The goal here is to find the strain along [100] under uniaxial stress at which TaNbV2O8 (C2/m) has a uniaxial stress of -3.863 GPa, within 0.400 GPa. We answer this with PBE, using VASP. The runs can only be made at the following settings: -3, -1.5, +1.5 and +3 %.

A first calculation at -1.5 % yields -1.954 GPa. We know that more stretching needs more tensile stress. With the current value too high, this points to -3 % as the next setting, which gives -3.838 GPa. With this result close enough to -3.863 GPa, the search ends after two runs.